Calculations with PET-MAD-S 1.6+D3(BJ) in UPET determine at which biaxial strain in the (001) plane the density of NiSi3P4 (I-42m) reaches 3.247 g/cm³ within 0.005 g/cm³. Runs exist for -1, 0, +1 and +2 % and for no other setting.

We start at 0 %, which gives 3.261 g/cm³.

Because stretching a crystal usually lowers its density, a value that is too high calls for +1 %. This gives 3.234 g/cm³.

Between the neighbouring settings 0 % and +1 % the result passes the target of 3.247 g/cm³, yet neither run is within tolerance. The nearest result is 3.234 g/cm³, from +1 %. Interpolating linearly gives about +0.5 % for the target.